We sought the crystal among 13 crystals that contain cobalt whose density is 7.6 g/cm³, within 0.3 g/cm³. The density was calculated for one candidate at a time with PBEsol in the unnamed plane-wave code. The mean atomic mass of each candidate is already known and is listed below.

| candidate | structure | mean atomic mass (u) |
|---|---|---|
| CoMo2 | I4/mcm | 83.61 |
| Sc3CoCu2 | P-3m1 | 53.48 |
| ScCo2 | cubic Laves | 54.27 |
| CoNiPd2Pt2 | P2_1/m | 120.10 |
| CoIrMo | Imma | 115.70 |
| V6CoRh | Pm-3 | 58.44 |
| Ta8Co | I4/mmm | 167.39 |
| YCo2Si2 | I4/mmm | 52.59 |
| CoPdSi | Amm2 | 64.48 |
| Co2AgW | P4/mmm | 102.39 |
| Co3Pd | P-6m2 | 70.80 |
| CoHg3O4 | Pm | 90.59 |
| HfTi2Co3SiGe2 | Pm | 69.37 |

For crystals that contain cobalt, earlier results indicate that the density is mostly higher where the mean atomic mass is higher. The choice of candidates follows this trend.

The first calculation, for Sc3CoCu2, gave 5.6 g/cm³. The last result fell short of the target. We therefore moved to a higher mean atomic mass and calculated Co3Pd (70.80 u), obtaining 10.1 g/cm³. Drawing a straight line through the last two results gives a mean atomic mass of about 61.18 u for the target. We chose V6CoRh, at 58.44 u, and obtained 7.7 g/cm³. It is therefore the crystal that was looked for. The search required three runs.